### Finding the biaxial strain in the (111) plane that gives Y3ScCu4 (Im-3m) a target in-plane stress

The target is an in-plane stress of 0.7 GPa for Y3ScCu4 (Im-3m), with a tolerance of 0.1 GPa. We vary the biaxial strain in the (111) plane and compute each setting with SevenNet-0 in SevenNet. Runs are possible only at -1, -0.5, +0.5 and +1 %, and the search therefore stays within this set.

We begin with a run at −0.5 %. It gives −0.5 GPa. The current value is too low. Since more stretching needs more tensile stress, the search moves to +1 %, which gives 1.0 GPa. The last two runs define a line that meets the target at roughly +0.70 %. We take the nearest setting, +0.5 %, and get 0.5 GPa. Neither +0.5 % nor +1 % gives a result within the tolerance, although the target of 0.7 GPa lies between them and no setting exists in between. The closer of the two is +0.5 % with 0.5 GPa. Drawing a straight line between both results, we estimate +0.70 %.